### SiO2 (rutile): biaxial strain in the (001) plane required for a specified in-plane stress

Target: an in-plane stress of 5.39 GPa for SiO2 (rutile), within 1.00 GPa. Setting varied: biaxial strain in the (001) plane. Each run is calculated with PBE in Quantum ESPRESSO. The set of permitted settings is limited to -3, -1.5, +1.5 and +3 %.

The search starts at +3 %, where the result is 10.64 GPa.

It is known that more stretching needs more tensile stress. As the value so far is too high, -1.5 % is the appropriate next setting. It yields -7.62 GPa.

A straight line through the last two runs reaches the target at about +1.7 %. The nearest available setting is +1.5 %, which gives 6.03 GPa.

The target of 5.39 GPa is met within the tolerance after three runs.

The complete sequence of runs, as performed, is given in the table that follows.

```
strain (%)  in-plane stress (GPa)
3                           10.64
-1.5                        -7.62
1.5                          6.03
```